# Identification of a crystal with a prescribed formation energy among crystals that contain hafnium

Which of 12 crystals that contain hafnium has a formation energy of -2.403 eV/atom, to within 0.100 eV/atom, is determined by calculating one candidate after another with PBEsol in VASP. For each candidate, the mean nearest-neighbour distance has been obtained in earlier calculations. These values are collected in the table below.

```
candidate    structure  mean nearest-neighbour distance (Å)
CaHfPb2O6         P4mm                                 2.14
HfNbPb2O6         I4mm                                 2.14
HfTi2NbO8         C222                                 1.98
HfTiTe4           Cmmm                                 2.73
Hf2SiGe           Pmmm                                 2.71
HfSe2         fluorite                                 2.80
HfInAu2        Heusler                                 2.89
HfSn3Se8          Pmmm                                 2.77
ZrHf3Si2Ge2         Pm                                 2.59
Hf2Ti2VN5       I4/mmm                                 2.07
HfV4CN4            R3m                                 2.07
HfTiTa2O8         Immm                                 2.02
```

For crystals that contain hafnium, a larger mean nearest-neighbour distance has been found in earlier results to go mostly with a higher formation energy, and the selection was guided accordingly.

The search is started with HfTiTa2O8, which gives -3.041 eV/atom. Since the value is too low, the search moves to a larger mean nearest-neighbour distance. For HfNbPb2O6, with 2.14 Å, -2.346 eV/atom is obtained. As this value lies within the tolerance of the target, the search among the crystals was concluded with this candidate.